The shear strain between [1-100] and [11-20] needed for a target minimum optical phonon frequency in Al (P6_3/mmc)

This search looks for the shear strain between [1-100] and [11-20] at which the minimum optical phonon frequency of Al (P6_3/mmc) hits 88.85 cm⁻¹ to within 0.90 cm⁻¹, using PET-MAD-S 1.6 as implemented in UPET 0.3.1. Runs are possible only at 0, +0.75, +1.5 and +2.25 %.

The first run, at 0 %, gives 94.10 cm⁻¹.

The first run sat at one end of the available range and came out too high, so only settings on one side remain. The next run uses +0.75 % and gives 90.61 cm⁻¹.

We moved in the right direction, just not far enough. The next run is at +1.5 %, further on, and gives 86.16 cm⁻¹.

We stop here with no setting that works. The results for +0.75 % and +1.5 % lie on either side of 88.85 cm⁻¹, and these two settings are next to each other, so there is nothing in between to try. Neither is within the tolerance. The closest is +0.75 %, giving 90.61 cm⁻¹, and a straight line between the two results crosses the target at about +1.05 %.